The aim is to find the strain along [0001] under uniaxial stress at which the transverse strain of TaVSiC (R3m) reaches -0.40 %, within 0.08 %. This is determined from LDA calculations in VASP 6.6.1. No runs can be made at settings other than -2, -1, +1 and +2 %.

The search begins at -1 %, which gives 0.39 %.

The value so far is too high. Since a crystal that is stretched in one direction usually shrinks across it, the next setting is +2 %, which gives -0.72 %.

The last two runs define a straight line that meets the target at about +1.1 %. Running at the nearest available setting, +1 %, gives -0.37 %.

With -0.37 % at +1 %, the target is reached. In total, three runs were needed.